# Biaxial strain in the (001) plane needed to reach a target strain normal to the plane in In5AsP4 (I-4m2)

At which biaxial strain in the (001) plane does the strain normal to the plane of In5AsP4 (I-4m2) reach 0.825 %, within 0.200 %? This is answered here by calculations with GFN1-xTB in tblite 0.8.0. The runs were limited to -1.5, -0.75, +0.75 and +1.5 %, and any answer has to be chosen from among these settings.

We begin at +0.75 %, where the calculation gives -0.951 %. Because a crystal that is stretched in a plane usually gets thinner across it, a result that is too low tells us which side to search on. The next run uses -0.75 % and gives 0.940 %. This is close enough to 0.825 % to stop, after two runs in total. If one interpolates between the calculated points, 0.825 % itself would be reached near -0.659 %.